**Selection of crystals that contain aluminium by band gap**

The search seeks, among 15 crystals that contain aluminium, one with a band gap of 3.15 eV to within 0.20 eV, calculating each candidate in turn with HSE06 in VASP 6.6.1. The calculations use structures relaxed earlier with PBE+D3(BJ).

For each candidate the mean atomic mass is known beforehand:

```
candidate	mean atomic mass (u)
Al3B5As8 (Pm)	46
Al2InN3 (P-3m1)	35
TiAl2PbO6 (P-3m1)	41
ScAl2N3 (P-3m1)	23
AlCuBr4 (Cmmm)	68
AlSbTeSe2 (R3m)	87
Li3Al2GaS6 (C2)	28
AlB5N6 (P-62m)	14
AlB3As4 (P-6m2)	45
AlB6N7 (Fmm2)	14
Al2SbP (P-6m2)	52
Al4Te2SeS (P3m1)	59
Al4B4AsP3N4 (P-6m2)	23
AlCl3 (C2/m)	33
AlBN2 (P-3m1)	16
```

For crystals that contain aluminium, earlier results indicate that the band gap mostly falls as the mean atomic mass rises: a higher mean atomic mass usually means a smaller band gap. This informs the selection.

The first candidate, AlB6N7, gives a band gap of 4.41 eV. To lower the result, ScAl2N3, with a higher mean atomic mass of 23 u, is calculated next: 3.22 eV. This meets the target of 3.15 eV within the tolerance, so the crystal is the one looked for.